## A search among crystals of space group Amm2 for a given effective electron mass

The effective electron mass of 14 crystals of space group Amm2 is not yet known. One with 0.21 mₑ, within 0.03 mₑ, is wanted. They are calculated one at a time with PBE in ABINIT. Earlier calculations provide the band gap of every candidate. The table shows them.

| candidate | band gap (eV) |
|---|---|
| Ba2ScTaO6 | 1.64 |
| Ag5PS4Cl2 | 1.29 |
| Sr2ZrHfO6 | 3.57 |
| Ba3Ti2PbO9 | 1.18 |
| NaLiCl2O8 | 5.32 |
| CsRbSr2Cl6 | 5.17 |
| Ga4AsP3 | 1.10 |
| Li8GePbO8 | 1.93 |
| CsNbO3 | 3.78 |
| Al4AsP3 | 1.35 |
| BaZr2SnO6 | 3.21 |
| BaSrHfTiO6 | 2.86 |
| MgZn2CdO4 | 0.79 |
| NbInPb2O6 | 2.66 |

For crystals of space group Amm2, earlier results link band gap and effective electron mass. A larger band gap usually comes with a larger effective electron mass. The next candidate is chosen on this basis.

1. The first candidate is CsNbO3. Its effective electron mass comes out at 1.02 mₑ.
2. This is above the target. A candidate with a smaller band gap is needed, and Ba2ScTaO6 (1.64 eV) is chosen. It gives 0.75 mₑ.
3. The result is above the target, so a crystal with a smaller band gap comes next. This is MgZn2CdO4, with 0.79 eV. Its result is 0.19 mₑ.

This is the crystal that was sought. The search ends.